A target Young's modulus among crystals that contain germanium

The task is to find which of 10 crystals that contain germanium has a Young's modulus of 91 GPa, within 4 GPa. The Young's modulus is calculated for one candidate at a time, with PET-OMat-S in UPET.

The following table gives the formation energy of every candidate, as found in earlier calculations.

| candidate | formation energy (eV/atom) |
|---|---|
| Ti4Ni4PtSi2Ge (Pm) | -0.704 |
| Cd2Ge2Bi3P (C2) | 0.113 |
| Ti3Pt3SiGe2 (P3m1) | -0.899 |
| Ge3Sn (Cm) | 0.034 |
| Ru4SiGe (P-6) | -0.110 |
| NiPtSiGe (P2_1/m) | -0.474 |
| Si3Ge5Sn2 (R3m) | 0.084 |
| Ti4Ni4Si2GeSn (Pm) | -0.639 |
| Si4Ge5Sn (I-4) | 0.041 |
| TaW2Si3Ge3 (I4mm) | -0.156 |

Within crystals that contain germanium, those with a higher formation energy have in earlier results mostly shown a lower Young's modulus, so the formation energy serves as a guide when choosing among the candidates.

The first candidate is Cd2Ge2Bi3P, whose Young's modulus comes out at 34 GPa.

That is too low, so the next candidate should have a lower formation energy: TaW2Si3Ge3, with -0.156 eV/atom, which gives 324 GPa.

On a straight line through the last two points, the target corresponds to a formation energy of about 0.060 eV/atom. We therefore take Si4Ge5Sn, whose formation energy of 0.041 eV/atom is the closest left, and obtain 113 GPa.

The linear estimate from the last two results is a formation energy of roughly 0.062 eV/atom. Among those left, Si3Ge5Sn2, at 0.084 eV/atom, is nearest, and its calculation gives 91 GPa.

This is the crystal we were looking for, so the search ends here after four runs.